The aim is to find which of 10 crystals that contain barium has an effective electron mass of 0.223 mₑ, within 0.020 mₑ. The effective electron mass is calculated with PBE+D3(BJ) in VASP, one candidate at a time.

Previous calculations supply the band gap of all candidates, as shown in the table below.

```
candidate,band gap (eV)
BaSiN2 (R3m),0.764
BaTe (rock salt),1.567
BaPbF4 (P4/nmm),4.148
BaZrI2O2 (P4mm),1.032
Ba3Na3BiP2 (P-6),0.495
BaO (P4/nmm),3.517
Ba2SnPbCl8 (P4mm),3.082
Ba2SnPbF8 (P4mm),3.445
BaSnF4 (P4/nmm),3.533
BaCaH4 (P-6m2),0.556
```

Earlier results for crystals that contain barium show that those with a larger band gap mostly have a larger effective electron mass. This trend guides the choice of the next candidate. The search starts with Ba2SnPbF8. Its calculated effective electron mass is 0.638 mₑ. Since the last result is too high, BaCaH4 is chosen next for its smaller band gap of 0.556 eV. The calculation gives 0.448 mₑ. To bring the value down toward the target, we move to a smaller band gap with Ba3Na3BiP2, whose band gap is 0.495 eV. Its result is 0.219 mₑ. After three runs, the target is reached: Ba3Na3BiP2 gives 0.219 mₑ, close enough to 0.223 mₑ.